The question here is at which biaxial strain in the (0001) plane the volume per atom of ZnS (wurtzite) comes to 19.733 Å³, to within 0.030 Å³. Calculations with Stillinger-Weber in LAMMPS are used to find it. The settings open to us are limited to 0, +1, +2 and +3 %, so only these can be considered.

At +2 %, the first calculation yields 20.102 Å³.
We know that stretching a crystal usually gives it more volume. With the current value too high, this points to +1 % as the next setting, and the run there gives 19.921 Å³.
A linear estimate from the last two runs points to about 0.0 %. The nearest setting we can use is 0 %, and it gives 19.749 Å³.
This is within the tolerance, so the search ends here.